The aim is to find, among 9 crystals that contain cobalt, one with a Debye temperature of 290.37 K to within 4.00 K. Each candidate was calculated in turn with EAM in LAMMPS.

Earlier calculations give the volume per atom of each candidate:

| candidate | structure | volume per atom (Å³) |
|---|---|---|
| CoPdPt | P3m1 | 13.634 |
| Co3Pd | Cu3Au type | 12.268 |
| FeCo2Ni | P2/m | 11.155 |
| FeCo2Ni | P4/mmm | 11.202 |
| CoNiPt | Imm2 | 11.995 |
| FeCo2Pd | Pmmm | 12.291 |
| Fe2CoPd | R3m | 12.519 |
| Fe3Co5 | Pmm2 | 11.265 |
| AlCoPt2 | R3m | 14.252 |

For crystals that contain cobalt, earlier results show that a larger volume per atom mostly goes with a lower Debye temperature. The choice of candidate follows this.

The search starts with Fe2CoPd, giving 330.83 K.

Too high. A larger volume per atom should help, so CoPdPt (13.634 Å³) comes next, giving 307.49 K.

That is too high, so next is a crystal with a larger volume per atom: AlCoPt2, at 14.252 Å³. It gives 289.16 K.

This meets the target of 290.37 K, so it is the crystal in question.